The task is set for TeO2 (P4_32_12). At which biaxial strain in the (001) plane does its in-plane stress come to 1.0 GPa, within 0.1 GPa? Calculations with PET-OMat-S in UPET are used to answer this. No settings other than -1.6, -0.8, +0.8 and +1.6 % can be used for the runs.

At -1.6 %, a first value of -1.2 GPa is obtained. -0.8 % is chosen next. The reason is that the current value is too low and more stretching needs more tensile stress. The run at -0.8 % gives -0.6 GPa.

From a linear estimate, the target is expected near +1.33 %. So +1.6 % is used, as the closest setting. The result is 1.0 GPa. This is within the tolerance, and the search ends.